# A target volume per atom among crystals of space group Cmmm that contain chlorine

The question is which of 8 crystals of space group Cmmm that contain chlorine has a volume per atom of 20.424 Å³, within 0.600 Å³. We calculate the volume per atom one candidate at a time, with PBEsol in Quantum ESPRESSO 7.5.

The mean atomic mass is already known for each candidate, as listed below.

| candidate | mean atomic mass (u) |
|---|---|
| Cs2Pb2BrCl5 | 93.7 |
| InTl2Cl3 | 105.0 |
| MnZnCl2F2 | 38.2 |
| Ba2Cl2O | 72.3 |
| TlBiCl4 | 92.5 |
| Sr2Cl2O | 52.4 |
| Ca2Cl2O | 33.4 |
| GaCuCl4 | 45.8 |

In earlier results for crystals of space group Cmmm that contain chlorine, the mean atomic mass and the volume per atom mostly rise together: a higher mean atomic mass tends to come with a larger volume per atom. This informs which candidate we take. For Ba2Cl2O, the first candidate, the volume per atom is 27.175 Å³. Too high. The next candidate, GaCuCl4, has a lower mean atomic mass of 45.8 u and gives 20.473 Å³. That matches the target of 20.424 Å³, so this crystal is the one sought.